### Finding the strain along [0001] under uniaxial stress that gives AlGaIn2N4 (P3m1) a target uniaxial stress

Calculations with PBEsol in VASP are used to find at which strain along [0001] under uniaxial stress the uniaxial stress of AlGaIn2N4 (P3m1) comes to 3.60 GPa, within 0.60 GPa. Only the settings -2.4, -1.2, +1.2 and +2.4 % can be used.

The search begins at -1.2 %, which gives -3.11 GPa. So far the value is too low. We know that more stretching needs more tensile stress. The search therefore moves to +2.4 % and obtains 6.48 GPa.

A straight line through the last two runs reaches the target at about +1.3 %. The nearest available setting is +1.2 %. It gives 3.21 GPa. This is within the tolerance, so the search ends.